To find which of 8 crystals of space group I-4 reaches a formation energy of −1.5868 eV/atom within 0.0600 eV/atom, the candidates are calculated in turn with LDA in VASP. For each candidate, the volume per atom is already known from previous calculations and is listed below.

```
candidate   volume per atom (Å³)
Ga2CdS4                    21.36
Cu2HgSnTe4                 28.71
Zn2GeSnAs4                 23.20
TiHg2Se4                   25.50
Zr2SiGeO8                   9.89
Zr5SiN8                    12.71
ZnAlBiS4                   23.07
MgGePb2N4                  14.84
```

The choice of candidates is guided by earlier results for crystals of space group I-4: there, a larger volume per atom mostly comes with a higher formation energy.

The first candidate is Zn2GeSnAs4, with a calculated formation energy of −0.1337 eV/atom.

Because the value is too high, the search turns to MgGePb2N4, which has a smaller volume per atom (14.84 Å³). The calculation gives −0.0477 eV/atom.

The value for MgGePb2N4 went in the wrong direction, despite what the volume per atom suggested. The volume per atom alone does not fix the result, so the search carries on. To bring the value down, the next candidate should have a smaller volume per atom. The choice is Zr2SiGeO8, at 9.89 Å³, which gives −3.2700 eV/atom.

From the last two points, a straight line predicts a volume per atom of roughly 12.48 Å³. The nearest remaining crystal is Zr5SiN8, with 12.71 Å³. It yields −1.6129 eV/atom.

The search is complete after four runs, because this crystal matches the target within the tolerance.